At what strain along [0001] under uniaxial stress does CrB2 (P6/mmm) reach a transverse strain of -0.235 %, within 0.020 %? I worked it out with SevenNet-l3i5 calculations in SevenNet 0.13.0. My runs are limited to -1, -0.5, +0.5 and +1 %, with nothing in between.

I started at -1 % and got 0.249 %. The result so far is too high, and a crystal that is stretched in one direction usually shrinks across it. That points to +0.5 %, and the run there gave -0.119 %. A straight line through the last two runs reaches the target at about +0.97 %. The nearest setting I can use is +1 %, which gives -0.235 %. Since this is within the tolerance, I ended the search here.

The table below lists all of these runs in the order I ran them.

```
strain (%)  transverse strain (%)
-1                          0.249
0.5                        -0.119
1                          -0.235
```